The task is to pick out, among 8 crystals with the cubic perovskite structure that contain fluorine, one with a maximum zone-centre phonon frequency without LO shift of 402.77 cm⁻¹, within 9.00 cm⁻¹. Each candidate is calculated in turn with PET-OMat-S in UPET.

What earlier calculations tell us about the mean nearest-neighbour distance of the candidates is summarised in this table.

| candidate | mean nearest-neighbour distance (Å) |
|---|---|
| TaClF3 | 2.21 |
| CsSrF3 | 2.62 |
| KSnF3 | 2.56 |
| CsPbF3 | 2.65 |
| KCaF3 | 2.43 |
| CsCaF3 | 2.48 |
| RbCaF3 | 2.45 |
| CaTlF3 | 2.44 |

For crystals with the cubic perovskite structure that contain fluorine, previous calculations show that those with a larger mean nearest-neighbour distance usually have a lower maximum zone-centre phonon frequency without LO shift, and the search makes use of this trend.

For CsCaF3, the first crystal tried, the result is 332.62 cm⁻¹.

That is too low, so the next candidate should have a smaller mean nearest-neighbour distance: CaTlF3, with 2.44 Å. It gives 383.60 cm⁻¹.

A linear estimate places the target at a mean nearest-neighbour distance of around 2.42 Å, so the next candidate is KCaF3, whose mean nearest-neighbour distance is 2.43 Å. It gives 401.54 cm⁻¹.

That is within the tolerance, so this crystal is the one the search was looking for, found after three runs.